# Tuning the lattice parameter a of LiZnPS4 (I-4) by pressure

The aim is to find the pressure at which LiZnPS4 (I-4) has a lattice parameter a of 5.78 Å, to within 0.01 Å. The runs use PBE in the unnamed code. The settings available for the runs are 0, 0.5, 1 and 2 GPa, and no others.

The search opens with a run at 0 GPa, which gives 5.82 Å.

Our value is too high, and pressure usually shortens the lattice parameters. The search therefore moves to 0.5 GPa, where we get 5.78 Å. That result is close enough to the target of 5.78 Å, and we stop after two runs.